# Finding the share of Ta replaced by Nb that gives Ta3N5 (Cmcm) a set band gap

We calculate the band gap of Ta3N5 (Cmcm) with PBEsol in Quantum ESPRESSO 7.5 at several values of the share of Ta replaced by Nb until it equals 0.712 eV within 0.020 eV. The available settings are 0, 33.3, 66.7, 83.3 and 100 %, and no others.

Start at 83.3 %, which gives 0.758 eV.

Too high, but which way to go is not yet known. At 66.7 %: 0.848 eV.

Reversing direction, the run at 100 % gives 0.700 eV.

The result is close enough to 0.712 eV, so the search is complete after three runs.